Matching a wanted maximum zone-centre phonon frequency without LO shift within crystals that contain copper

Among 11 crystals that contain copper, we look for one whose maximum zone-centre phonon frequency without LO shift equals 555.31 cm⁻¹, within 10.00 cm⁻¹, calculating one candidate after another with PBEsol in VASP. For each candidate, earlier calculations supply the mean nearest-neighbour distance, shown in the table that follows.

| candidate | structure | mean nearest-neighbour distance (Å) |
|---|---|---|
| CuAgO | Cmme | 1.907 |
| Cu2PdSn | Heusler | 2.659 |
| LaCu | Pnma | 2.756 |
| GaCuSe2 | I-42d | 2.397 |
| AlInCu2S4 | P-3m1 | 2.213 |
| NbCu2Pt | P4/mmm | 2.651 |
| SrCuPdGe2 | I-4m2 | 2.651 |
| YCuSO | Pmm2 | 2.160 |
| MgCuBi | half-Heusler | 2.744 |
| MgCuO2 | P-4m2 | 1.953 |
| NiCuSi | half-Heusler | 2.326 |

For crystals that contain copper, earlier results indicate that the mean nearest-neighbour distance and the maximum zone-centre phonon frequency without LO shift mostly move in opposite directions. The search therefore picks candidates by their mean nearest-neighbour distance. First, we calculate GaCuSe2 and obtain 243.26 cm⁻¹. Since the value is too low, the next choice is MgCuO2, with a smaller mean nearest-neighbour distance of 1.953 Å. The calculation returns 551.62 cm⁻¹. The search therefore ends with this crystal as the one sought.